Adjustment of pressure to set the density of W3MoO12 (Pmm2)

The pressure is sought at which W3MoO12 (Pmm2) has a density of 6.408 g/cm³, with a tolerance of 0.020 g/cm³. Calculations with PBEsol in VASP decide the question. The set of permitted settings is restricted to 0, 4, 8 and 12 GPa.

Run 1: at 8 GPa, result 6.517 g/cm³. The setting 4 GPa is chosen next, since the value so far is too high and pressure raises the density. The calculation at 4 GPa gives 6.394 g/cm³. The deviation from 6.408 g/cm³ is within the tolerance. The search is complete after two runs. By interpolation, the setting for exactly 6.408 g/cm³ is about 4.46 GPa.